Task: find the pressure at which TiCoSb (half-Heusler) has an isotopically pure lattice thermal conductivity at 300 K of 20.61 W/(m K), give or take 0.30 W/(m K). Each run uses PET-OMAD-S in UPET. Bear in mind that the runs are limited to 0, 2, 4 and 8 GPa.

At 0 GPa, the starting point, the value is 18.76 W/(m K). Starting at an extreme setting gave a value that was too low. Only one direction is now open. The next run uses 2 GPa and returns 19.65 W/(m K). Fit a straight line to the last two points. It meets the target at about 4.2 GPa. So the next run is at 4 GPa, the nearest setting, and gives 20.70 W/(m K). This meets the target of 20.61 W/(m K). We stop here.